### Solution: tuning the volume per atom of HfO2 (P2_1/c) through the biaxial strain in the (001) plane

Here I determine the biaxial strain in the (001) plane at which HfO2 (P2_1/c) reaches a volume per atom of 11.781 Å³, within 0.030 Å³, by calculation with PBE in VASP 6.6.1. For the calculations, I am limited to -2, -1, 0, +1 and +2 %.

I start at 0 %, which gives 11.670 Å³. +1 % is the next setting I try, because the value is too low and stretching a crystal usually gives it more volume. It yields 11.801 Å³. This satisfies the tolerance, so no further run is needed. Interpolating between the runs, I would expect exactly 11.781 Å³ at about +0.85 %.